The goal is a maximum zone-centre phonon frequency without LO shift of 389.25 cm⁻¹ for MgO (rock salt), with a tolerance of 2.00 cm⁻¹, and the setting we vary is the biaxial strain in the (110) plane. Each run is a PBEsol calculation in VASP. Runs exist for -0.8, 0, +0.8 and +1.6 %. Those are the only settings we can pick from.

Our first setting is 0 %, and it gives 393.18 cm⁻¹. We're above the target, and from one run we can't see which way to go. The next run, at +1.6 %, gives 381.88 cm⁻¹. A linear estimate from the last two points puts the target near +0.56 %. So we go to +0.8 %, the closest available setting, and get 387.87 cm⁻¹. With 387.87 cm⁻¹ at +0.8 %, the target is met, after three runs altogether.